### Which biaxial strain in the (11-20) plane brings MgAl2C2 (P-3m1) to the wanted density?

This report tracks a search: we vary the biaxial strain in the (11-20) plane for MgAl2C2 (P-3m1) until its density reaches 2.87 g/cm³ within 0.01 g/cm³, calculating with PET-OMat-S in UPET. At present the workflow accepts just the settings -1.6, -0.8, 0, +0.8 and +1.6 %.

At 0 %, the first calculation yields 2.94 g/cm³. The last run leaves the value too high. It is known that stretching a crystal usually lowers its density. Accordingly, the next run takes +0.8 %, giving 2.91 g/cm³. A linear estimate from the last two runs puts the target near +1.87 %. We run the nearest available setting, +1.6 %, and get 2.87 g/cm³. That meets the tolerance, and the search for 2.87 g/cm³ ends here.